Search among crystals of space group R3m for a prescribed density

Among 9 crystals of space group R3m, one with a density of 5.30 g/cm³, within 0.06 g/cm³, is sought. The density is calculated for one candidate at a time at the SevenNet-0 level with SevenNet.

The mean atomic mass of each candidate, known beforehand, is listed below.

| candidate | mean atomic mass (u) |
|---|---|
| Mg5Zn3O8 | 27.9 |
| Mg4CdS5 | 37.0 |
| Sc2Al2SnC2 | 40.9 |
| Zn5Te4Se | 91.6 |
| BaZrO2F2 | 49.8 |
| MgZn4O5 | 36.6 |
| Zn3HgTe4 | 113.4 |
| Zn2TeSe | 84.3 |
| Li2Zn2PN | 31.6 |

The choice of candidates is guided by earlier results for crystals of space group R3m, in which those with a higher mean atomic mass mostly show a higher density. Sc2Al2SnC2 is calculated first and gives 3.91 g/cm³. The value falls short of the target, so a candidate with a higher mean atomic mass is chosen. For Zn2TeSe (84.3 u), 5.27 g/cm³ is obtained. The target of 5.30 g/cm³ is thus met by this crystal, and no further candidates were examined.